Out of 9 films with (110) faces, we look for one with an electron affinity of 5.3 eV, within 0.1 eV, and compute the electron affinity one candidate at a time with PBE+D3(BJ) in CP2K.

We know the mean nearest-neighbour distance of every candidate from earlier calculations. The table shows them.

```
candidate      crystal structure                    film  mean nearest-neighbour distance (Å)
InAs(110)            zinc blende                  10.8 Å                               2.6496
Ga5P3N2(110)                   –  10 Å, N at the surface                               2.1444
InP(110)             zinc blende                  12.6 Å                               2.5476
ZnCdTeSe(110)                  –  9 Å, Se at the surface                               2.5530
Hg2TeSe(110)              Pmc2_1                  11.6 Å                               2.6907
RbKIBr(110)               P4/mmm                   7.1 Å                               3.4384
LiGaO2(110)               P4/mmm                   6.4 Å                               1.9282
In2Si2O7(110)               C2/m                  10.3 Å                               1.7333
KF(110)                rock salt                   3.8 Å                               2.5082
```

Earlier results for films with (110) faces show that those with a larger mean nearest-neighbour distance mostly have a smaller electron affinity. We use that to pick which candidate to try. We start with ZnCdTeSe(110), and its electron affinity comes out at 4.2 eV. That lands too low. We choose LiGaO2(110), which has a smaller mean nearest-neighbour distance of 1.9282 Å, and get 5.2 eV. So this is the crystal we are looking for, and we stop after two runs.